### Screening of crystals of three elements for a given effective hole mass

Task: find which of 15 crystals of three elements has an effective hole mass of 2.8 mₑ, within 0.1 mₑ. The effective hole mass is calculated for one candidate at a time with r2SCAN+D4 in VASP 6.6.1.

Earlier calculations give the following values of band gap for the candidates.

| candidate | structure | band gap (eV) |
|---|---|---|
| BiSbTe3 | P2/m | 0.51 |
| Si2Te3S | Cm | 0.96 |
| MgZn3O4 | Pmc2_1 | 1.79 |
| LiBiO3 | R-3 | 1.69 |
| GaB7N8 | Imm2 | 1.59 |
| MgSiP2 | Pna2_1 | 2.13 |
| GaBN2 | P-4m2 | 3.61 |
| CdHgS2 | P-4m2 | 0.63 |
| Al2Ga3As5 | R3m | 1.40 |
| LiAsO3 | R-3 | 4.63 |
| Ag2ICl | P4mm | 1.81 |
| BiBrO | P4/nmm | 2.56 |
| InSbSe3 | R3m | 0.68 |
| GaInS2 | P6_3mc | 1.49 |
| Al4PN3 | Cm | 0.82 |

The choice of candidates follows a trend seen earlier for crystals of three elements. Where the band gap is larger, the effective hole mass is mostly larger as well.

BiBrO is calculated first and gives 1.0 mₑ.

Below target. The next candidate, LiAsO3, has a larger band gap of 4.63 eV and returns 2.8 mₑ.

That matches the target of 2.8 mₑ, so this crystal is the one sought. The search is complete after two runs.